Which biaxial strain in the (001) plane gives HfSi2GeO8 (I-4m2) a minimum direct gap of 0.94 eV, within 0.01 eV? We find out by calculation with BLYP in SIESTA. Before these calculations, all structures had been relaxed with PBE. Runs are available only at -1.6, -0.8, 0, +0.8 and +1.6 %.

We begin at 0 %. The result is 1.03 eV. This value is too high. One run does not show which way to go. So a second run is made at +1.6 %, and it gives 0.94 eV. The target was 0.94 eV. This result lies within the tolerance, so we stop after two runs.